This search looks for the strain along [001] under uniaxial stress that brings the density of Co3PtSi2Ge2 (Pm) to 9.04 g/cm³, to within 0.01 g/cm³, using PBEsol in CP2K 2026.2. Because runs can only be performed at -2, -1, 0, +1 and +2 %, the question comes down to choosing among these settings.

The search begins at 0 %, where the result is 9.07 g/cm³. It is known that stretching a crystal usually lowers its density. Since the value found so far is too high, the search shifts accordingly to +2 %, where the result is 9.01 g/cm³.

A linear estimate from the last two runs points to roughly +1.0 %, so the next run uses the nearest available setting, +1 %, and yields 9.04 g/cm³. With 9.04 g/cm³ at +1 %, the target is met, and the search ends after three runs.